Adjustment of biaxial strain in the (110) plane to reach the required minimum direct gap of AlN (zinc blende)

At which biaxial strain in the (110) plane does the minimum direct gap of AlN (zinc blende) come to 5.172 eV, within 0.020 eV? HSE06@PBE calculations in GPAW 26.7.0 were used to find out. All calculations used structures previously relaxed at the PBE level. The available runs covered -1.6, -0.8, 0, +0.8 and +1.6 %, and nothing in between or beyond.

Run one was done at 0 % and gave 5.346 eV. Too high. A further run at -0.8 % was made to establish the direction and returned 5.423 eV. By linear estimate from the two latest runs, the target lay near +1.81 %. The next run used +1.6 % and gave 4.986 eV. A straight-line estimate through the last two results gave roughly +0.58 %. Rounded to the nearest available setting, +0.8 %, this yielded 5.168 eV. This was within the tolerance, and the search ended after four runs.

All runs from the steps above were collected in the table below, earliest first.

\begin{tabular}{lr}
\hline
strain (\%) & minimum direct gap (eV) \\
\hline
0 & 5.346 \\
-0.8 & 5.423 \\
1.6 & 4.986 \\
0.8 & 5.168 \\
\hline
\end{tabular}